The task is to find the strain along [110] under uniaxial stress that brings the transverse strain of AlAs (zinc blende) to -0.48 %, within 0.09 %. Each run is a calculation with GFN1-xTB in tblite 0.8.0. Runs are possible at -3, -1.5, +1.5 and +3 %, and at no other setting.

The search starts at +3 %, which gives -0.98 %. So far the result is too low. It is known that a crystal that is stretched in one direction usually shrinks across it. The search therefore moves to +1.5 %. The value there is -0.48 %. The target of -0.48 % is thus met. The search required two runs.